Which of 14 crystals that contain lutetium reaches an effective hole mass of 0.944 mₑ, within 0.060 mₑ, is settled by calculation. With r2SCAN in VASP, the candidates are treated one at a time. We begin from the minimum direct gap of the candidates, available from earlier calculations and listed below.

<table>
<tr><th>candidate</th><th>structure</th><th>minimum direct gap (eV)</th></tr>
<tr><td>LuTaO4</td><td>P2/c</td><td>4.897</td></tr>
<tr><td>CsLuTi2O6</td><td>Amm2</td><td>3.393</td></tr>
<tr><td>LuBi2ClO4</td><td>P4/mmm</td><td>2.043</td></tr>
<tr><td>La2Lu2N3F3</td><td>Pm</td><td>2.359</td></tr>
<tr><td>LuYTa2O8</td><td>P2</td><td>4.914</td></tr>
<tr><td>KLuS2</td><td>R-3m</td><td>3.577</td></tr>
<tr><td>CsLuBr2Cl2</td><td>R3m</td><td>4.910</td></tr>
<tr><td>Lu3NbO7</td><td>Cmmm</td><td>3.006</td></tr>
<tr><td>LuAlGa2O6</td><td>R3</td><td>4.069</td></tr>
<tr><td>Lu2Si2O7</td><td>Fd-3m</td><td>5.863</td></tr>
<tr><td>LaLuO3</td><td>P-6m2</td><td>2.545</td></tr>
<tr><td>La2LuAl3O9</td><td>Cmmm</td><td>4.148</td></tr>
<tr><td>LaLuIn2O6</td><td>I-42m</td><td>2.852</td></tr>
<tr><td>LuNiP</td><td>half-Heusler</td><td>1.265</td></tr>
</table>

Among crystals that contain lutetium, a larger minimum direct gap has mostly gone together with a larger effective hole mass in earlier results, and the search makes use of this.

We begin with LaLuO3 and obtain 1.795 mₑ. The result lies above the target. We therefore turn to a crystal with a smaller minimum direct gap, namely LuNiP (1.265 eV), and obtain 0.213 mₑ. By a linear estimate the target should lie at a minimum direct gap of about 1.856 eV. No remaining candidate is closer than LuBi2ClO4, at 2.043 eV, and its result is 0.903 mₑ. Since the result is within the tolerance, the search has found its crystal.